The search covers 12 crystals of space group P-6, of which one with a transverse speed of sound of 3.948 km/s, to within 0.100 km/s, is required. Each candidate is calculated individually with PET-OMAD-S in UPET.

The volume per atom of each candidate is known from earlier calculations and is listed below.

\begin{tabular}{lr}
\hline
candidate & volume per atom (Å³) \\
\hline
Pt6SiGeSn & 15.586 \\
TaVMoP3 & 14.135 \\
TaVN2 & 10.226 \\
Pd6SiGe2 & 14.489 \\
Pt6SiGe2 & 14.918 \\
Ta3V2WC6 & 10.869 \\
Hf3Ge3N8 & 14.530 \\
Pd6Si2Ge & 14.154 \\
TaWMoP3 & 14.567 \\
TiTaN2 & 10.812 \\
Ta2WN3 & 11.029 \\
ZrTaN2 & 11.853 \\
\hline
\end{tabular}

The choice is guided by a trend in earlier results for crystals of space group P-6: those with a larger volume per atom mostly show a lower transverse speed of sound.

The first candidate is Pd6Si2Ge, for which the transverse speed of sound comes out as 2.381 km/s.

This result is too low, so a crystal with a smaller volume per atom is taken next: Ta2WN3, with a volume per atom of 11.029 Å³. It gives 3.337 km/s.

Since the value falls short of the target, the next candidate should have a smaller volume per atom. The choice falls on TaVN2 (10.226 Å³), which gives 3.902 km/s.

With this value, the crystal meets the target of 3.948 km/s and the search is complete after three runs.